Out of 10 films with (11-20) faces, we look for one with a surface energy of 1.16 J/m², within 0.10 J/m², and compute the surface energy one candidate at a time with r2SCAN in VASP.

Earlier calculations already give the mean nearest-neighbour distance of each candidate, so we list them here.

```
candidate         crystal structure    film  mean nearest-neighbour distance (Å)
In3AsP2(11-20)                 P3m1   4.2 Å                                 2.51
Cd4Te2SeS(11-20)                R3m  11.0 Å                                 2.65
CdS(11-20)                 wurtzite   8.3 Å                                 2.49
NaLuS2(11-20)                  R-3m   3.9 Å                                 2.58
B5Sb2AsP2(11-20)                R3m   3.4 Å                                 1.95
TiTaSi2(11-20)                 R-3m   3.6 Å                                 2.44
NbN(11-20)                  WC type   5.9 Å                                 2.11
Ba2N(11-20)                    R-3m   9.9 Å                                 2.53
ZrTiN2(11-20)                  R-3m   7.8 Å                                 2.07
Ba2TlPCl2(11-20)              P-6m2   6.7 Å                                 2.99
```

Here the mean nearest-neighbour distance helps us. For films with (11-20) faces, earlier results show that a larger mean nearest-neighbour distance mostly means a lower surface energy, so we pick candidates accordingly.

First up is Cd4Te2SeS(11-20). It comes out at 0.26 J/m². The result is below the target, so we go for a smaller mean nearest-neighbour distance. With NbN(11-20), at 2.11 Å, we get 3.13 J/m². The linear estimate from our last two results points to a mean nearest-neighbour distance of about 2.48 Å. We take CdS(11-20), nearest at 2.49 Å, and get 0.42 J/m². If we draw a straight line through the last two points, the target sits near a mean nearest-neighbour distance of 2.39 Å. The closest remaining candidate is TiTaSi2(11-20), at 2.44 Å, and it gives 1.85 J/m². Look at what the four runs give us. Together with the search rule, they say the crystal we want has a mean nearest-neighbour distance between 2.44 Å and 2.49 Å, with 1.16 J/m² as the aim. No candidate we have not tried yet lands in that range, so the search stops here. The nearest value belongs to TiTaSi2(11-20), at 1.85 J/m².